## Finding a set elastic constant C12 among crystals of space group P6_3/mmc

Question: which of 10 crystals of space group P6_3/mmc has an elastic constant C12 of 45.13 GPa, within 5.00 GPa? The elastic constant C12 is calculated with PET-OMat-S in UPET, one candidate at a time.

From earlier calculations, the candidates have the following values of volume per atom.

| candidate | volume per atom (Å³) |
|---|---|
| Ta3C2 | 13.4 |
| Hf2ZnC | 16.5 |
| Nb2GaC | 14.8 |
| HfAg3 | 18.9 |
| Ni2Sn | 14.0 |
| ScWC2 | 11.2 |
| Ti2TaAlC2 | 13.1 |
| Zr2NbC | 17.4 |
| Cr3Sn | 14.2 |
| CsZrCl3 | 30.9 |

For crystals of space group P6_3/mmc, earlier results indicate that the elastic constant C12 is mostly lower where the volume per atom is larger. The search uses this to decide which candidate to try.

1. Ta3C2 is calculated first. It gives 116.89 GPa.
2. Too high, so the search moves to a larger volume per atom. HfAg3 has 18.9 Å³ and gives 87.71 GPa.
3. That is too high. So the next candidate has a larger volume per atom: CsZrCl3, with 30.9 Å³. It gives 9.61 GPa.

No match found. Going by the results so far and the search rule, the wanted crystal should have a volume per atom from 18.9 Å³ to 30.9 Å³. No untried candidate has a volume per atom in this range. The closest result was 9.61 GPa, for CsZrCl3.